For Ta2NbSi6 (C222), the aim is a density of 8.369 g/cm³, within 0.040 g/cm³, and the quantity to be varied is the biaxial strain in the (001) plane. The calculations were carried out at the r2SCAN level in VASP. Calculations are, however, available only at -3, -1.5, 0, +1.5 and +3 %, so the answer must be drawn from these settings alone.

The calculation at 0 % returns 7.951 g/cm³. Because stretching a crystal usually lowers its density, a value that is too low indicates which side of the range to explore. The next run, at -1.5 %, yields 8.152 g/cm³. Taking the last two results to lie on a straight line gives an estimate of about -3.1 %, and the run is made at the nearest available setting, -3 %. It gives 8.349 g/cm³. With the target met to within the tolerance, nothing further is required.